The minimum direct gap of crystals of space group P-4m2 that contain nitrogen and a search for a set value

Goal: a minimum direct gap of 0.78 eV, within 0.10 eV, among 9 crystals of space group P-4m2 that contain nitrogen. Candidates are calculated singly with r2SCAN in VASP.

Before the search, the volume per atom of each candidate is known from previous calculations, as listed below.

| candidate | volume per atom (Å³) |
|---|---|
| Al3BP2N2 | 12.845 |
| GaIn3N4 | 14.509 |
| Al2GaInN4 | 11.832 |
| ScAl5N6 | 11.039 |
| AlBN2 | 8.067 |
| ScGa5N6 | 11.929 |
| Ga3BP2N2 | 13.444 |
| Al2Ga3InN6 | 11.704 |
| Al3InAs2N2 | 16.447 |

Guide for the search: in earlier results for crystals of space group P-4m2 that contain nitrogen, a larger volume per atom mostly came with a smaller minimum direct gap.

1. First comes GaIn3N4, whose minimum direct gap is 0.19 eV.
2. The result is too low. With a smaller volume per atom of 13.444 Å³, Ga3BP2N2 is next and gives 0.53 eV.
3. A straight line through the last two points reaches the target at a volume per atom near 12.661 Å³. Closest among the rest is Al3BP2N2, with 12.845 Å³, giving 0.79 eV.

This is the crystal sought. It was found after three runs.